Screening crystals that contain lithium by mean nearest-neighbour distance

Which of 12 crystals that contain lithium has a mean nearest-neighbour distance of 2.60 Å, within 0.03 Å? We calculate the mean nearest-neighbour distance for one candidate at a time, using PBE in GPAW. The table below gives the mean atomic mass of each candidate, which is known in advance.

```
candidate,mean atomic mass (u)
Li2AuGe (F-43m),70.9
Li4AsCl (R-3m),23.0
Li2ICl (R-3m),44.1
LiRu6P4 (P-6m2),67.0
Cs2LiLaCl6 (Fm-3m),62.4
NaLiS2 (P-6m2),23.5
LiHf2CuSe5 (Cmcm),91.4
Li2MnCoP2 (P-4m2),31.6
LiMgH3 (R3c),6.9
CsRbLi4Cl6 (C2/m),38.2
Li2O (antifluorite),10.0
LiMn (CsCl type),30.9
```

In earlier results for crystals that contain lithium, crystals with a higher mean atomic mass mostly show a larger mean nearest-neighbour distance. The choice of candidate follows this trend. We begin with LiMgH3. Its mean nearest-neighbour distance comes out as 1.92 Å. That is too low, so next we pick a crystal with a higher mean atomic mass: LiRu6P4, at 67.0 u. It gives 2.41 Å. The last two results define a straight line. It reaches the target at a mean atomic mass of roughly 90.3 u, so we take LiHf2CuSe5, with 91.4 u. The result is 2.58 Å. The result lies within the tolerance, so we have found the crystal we wanted after three runs.